## Screening crystals of space group P4/mmm for a wanted value of the elastic constant C33

Target: an elastic constant C33 of 58 GPa, within 10 GPa, among 13 crystals of space group P4/mmm. Method: PET-MAD-S 1.6 in UPET, one candidate per run. For each candidate, the table lists the mean nearest-neighbour distance obtained in earlier calculations.

<table>
<tr><th>candidate</th><th>mean nearest-neighbour distance (Å)</th></tr>
<tr><td>CsRbClF</td><td>3.1287</td></tr>
<tr><td>BaSrLi2Br6</td><td>2.7700</td></tr>
<tr><td>Al2PtRu</td><td>2.6122</td></tr>
<tr><td>K2ZrWSe6</td><td>2.7305</td></tr>
<tr><td>Ta2Al5Cu</td><td>2.6962</td></tr>
<tr><td>Cs2GeSnCl6</td><td>2.8934</td></tr>
<tr><td>Sr2VInO6</td><td>2.0930</td></tr>
<tr><td>Al5InN6</td><td>1.9860</td></tr>
<tr><td>TaNbGe2</td><td>2.6110</td></tr>
<tr><td>LuGaIn2</td><td>3.0882</td></tr>
<tr><td>NaAgICl</td><td>2.9378</td></tr>
<tr><td>Ta3NbC4</td><td>2.2285</td></tr>
<tr><td>CuPbPF</td><td>2.2778</td></tr>
</table>

The choice of candidates is guided by a trend seen in earlier results for crystals of space group P4/mmm: where the mean nearest-neighbour distance is larger, the elastic constant C33 is mostly lower.

The first candidate is CuPbPF, with an elastic constant C33 of 307 GPa. Since the value is too high, the next crystal should have a larger mean nearest-neighbour distance. The choice is BaSrLi2Br6, at 2.7700 Å, and it yields 57 GPa. The result matches the target of 58 GPa within the tolerance, and this crystal is the one sought. The search ends after two runs.